**Selecting crystals that contain silicon by minimum direct gap**

The search looks among 15 crystals that contain silicon for one with a minimum direct gap of 4.20 eV ± 0.20 eV. Candidates are calculated one by one with HSE06 in VASP 6.6.1. The geometries come from a prior relaxation with r2SCAN.

The following table gives the known mean atomic mass of every candidate.

| candidate | structure | mean atomic mass (u) |
|---|---|---|
| Si7PbC8 | F-43m | 31.24 |
| Si7Sn | P-4m2 | 39.41 |
| Si5Ge6Sn3 | R3m | 66.60 |
| SiGe3 | P3m1 | 61.49 |
| Si7Ge | R-3m | 33.65 |
| Si4Ge11Sn | Pm | 64.37 |
| MgSiAs2 | I-42d | 50.56 |
| Sr2HfSiO6 | Fm-3m | 47.78 |
| MgSiSe3 | R-3 | 57.86 |
| Sc4HfSi2GeO14 | Cm | 32.32 |
| TiPtSi | half-Heusler | 90.34 |
| Si5Ge6Pb | Cm | 65.28 |
| RuSi | P2_13 | 64.58 |
| SiF3 | Fm-3m | 21.27 |
| Ti2SiGeO8 | I-4 | 27.04 |

Among crystals that contain silicon, a higher mean atomic mass has mostly gone with a smaller minimum direct gap in earlier results, and the search uses this as a guide. For Si7Sn, the first candidate, the minimum direct gap comes out at 0.91 eV. The result falls short of the target. Moving to a lower mean atomic mass, we take SiF3 (21.27 u), which gives 5.98 eV. The last two results, on a straight line, place the target near a mean atomic mass of 27.64 u. We take Ti2SiGeO8, the closest of the rest at 27.04 u, and obtain 4.23 eV. This crystal meets the target of 4.20 eV, and the search stops here.